At what share of S replaced by Se does the volume per atom of NbS (WC type) come to 16.4 Å³, within a tolerance of 0.1 Å³? This is settled by calculations at the PBEsol level in the unnamed code. Calculations are, however, available only at 0, 25, 50, 75 and 100 %, so the answer must be drawn from these settings alone.

Starting at 100 %, one obtains 17.3 Å³.
At the extreme setting tried first, the value came out too high. This leaves only the settings on one side of it, and of these 75 % is the next to be tried, yielding 16.9 Å³.
On a linear estimate, the target should be met at approximately 44 %. The closest setting on offer is 50 %, and there the result is 16.3 Å³.
The result lies within the tolerance, so no further runs are needed.